I looked among 12 crystals that contain nitrogen for a density of 11.5 g/cm³, within 0.3 g/cm³. The density was calculated for one candidate after another, with SevenNet-l3i5 in SevenNet 0.13.0. The mean atomic mass of each candidate is already known and is listed below.

```
candidate           mean atomic mass (u)
Zr3CN2 (C2/m)                      52.28
Sc5InN6 (Cmmm)                     35.30
ScAlN2 (Cm)                        24.99
HfTiVN3 (P-3m1)                    53.22
GaInN2 (P4/mmm)                    53.14
Zr2NbCN2 (Imm2)                    52.56
Ta3Nb3C2N (P3)                     95.51
Co4N (Pm-3m)                       49.95
ZrHfTa4Nb6N12 (Cm)                 71.63
Sc5AlN6 (P31m)                     27.98
AlGa3In2N6 (Cm)                    45.82
TaMoN2 (P-3m1)                     76.23
```

Among crystals that contain nitrogen, earlier results show that those with a higher mean atomic mass mostly have a higher density. I used this to guide the choice.

The first candidate is AlGa3In2N6, and its density comes out as 5.9 g/cm³. That is too low, so I turned next to a crystal with a higher mean atomic mass: Ta3Nb3C2N, whose mean atomic mass is 95.51 u. It gives 11.3 g/cm³. This crystal meets the target of 11.5 g/cm³, and I ended the search here.